## Locating a prescribed band gap among crystals of two elements

Question: which of the 12 crystals of two elements has a band gap of 2.9 eV, within 0.4 eV? The band gap is calculated with B3PW91 in VASP 6.6.1, one candidate at a time. Structural relaxation was done separately, with r2SCAN.

Candidates and their known mean atomic mass:

| candidate | structure | mean atomic mass (u) |
|---|---|---|
| CaF2 | rutile | 26.0 |
| InN | wurtzite | 64.4 |
| CaCl2 | rutile | 37.0 |
| CaF2 | Pnma | 26.0 |
| InAs | wurtzite | 94.9 |
| CaF2 | fluorite | 26.0 |
| CaF2 | Pnnm | 26.0 |
| Ga2S3 | Imm2 | 47.1 |
| BP | R-3m | 20.9 |
| CaCl2 | fluorite | 37.0 |
| Ga2O3 | C2/m | 37.5 |
| CaCl2 | Pbcn | 37.0 |

The choice is guided by earlier results for crystals of two elements, in which those with a higher mean atomic mass mostly have a smaller band gap.

1. First candidate: InN, with a band gap of 0.9 eV.
2. Too low, so a crystal with a lower mean atomic mass is next: Ga2S3, with mean atomic mass 47.1 u. It gives 2.9 eV.

This crystal is the one sought, and the search ends.